This section describes a search for the thickness of a film with (001) faces that brings the mean nearest-neighbour distance of Ag (fcc) to 2.863 Å, within a tolerance of 0.001 Å. All runs used EAM in LAMMPS. Runs could be performed only at 4.1, 6.1, 8.1 and 10.1 Å.

The first run, at 6.1 Å, gives 2.851 Å.

The result is too low, but with only one point the direction of change is unknown. A second run at 4.1 Å gives 2.837 Å.

The value moved away from the target instead of toward it. A run on the other side, at 10.1 Å, yields 2.863 Å.

This is within the tolerance of the target, and the search ends here.